The task here is to find the biaxial strain in the (0001) plane at which the density of AlGaSbAs (P3m1) comes to 4.59 g/cm³, within 0.01 g/cm³. We answer it by calculation with PBE in CP2K 2026.2. Only a discrete set of settings can be examined here, namely -1.5, -1, -0.5 and 0 %.

The first run, at 0 %, gives 4.48 g/cm³. It helps here to recall that stretching a crystal usually lowers its density. The value obtained so far is too low, so the next run uses -0.5 %, on the side this indicates, and yields 4.51 g/cm³.

A straight line through the last two runs reaches the target at about -1.83 %. The nearest setting available is -1.5 %, which gives 4.59 g/cm³. This is close enough to the target, and no further run is needed.

The following table summarizes the runs just described, listed in the order in which they were made.

\begin{tabular}{lr}
\hline
strain (\%) & density (g/cm³) \\
\hline
0 & 4.48 \\
-0.5 & 4.51 \\
-1.5 & 4.59 \\
\hline
\end{tabular}